# Screening films with (001) faces for a given electron affinity

Among 10 films with (001) faces, one is sought whose electron affinity equals 3.182 eV within 0.100 eV. Each candidate is calculated in turn with HSE06@PBE in GPAW 26.7.0. The crystal structures were relaxed beforehand with a different method, PBEsol.

For each candidate, the band gap has already been calculated. These values are given in the table that follows.

```
candidate       crystal structure                    film  band gap (eV)
TeO2(001)                P4_32_12                   5.6 Å            2.1
Zr2Hf3O10(001)                  –  8 Å, Zr at the surface            4.9
SiGeN2O(001)                 P2_1                  14.4 Å            4.2
Bi2Se3(001)                  Pnma                  11.4 Å            1.6
NaBr(001)               rock salt                   5.9 Å            5.5
CdSnO3(001)                  C2/m                  14.1 Å            2.3
CdS2(001)                    Pa-3                   6.3 Å            2.2
CsCl(001)               rock salt                  13.8 Å            5.9
RbCl(001)               rock salt                  16.3 Å            6.1
LuNbO4(001)                  P2/c                  10.4 Å            5.4
```

The choice is guided by earlier results for films with (001) faces, in which a larger band gap was mostly accompanied by a smaller electron affinity.

The first calculation is made for NaBr(001) and yields 1.871 eV. Because the last result is too low, the search moves to a crystal with a smaller band gap, namely SiGeN2O(001) (4.2 eV). The result is 3.231 eV. That result is within the tolerance, so this is the crystal that was sought.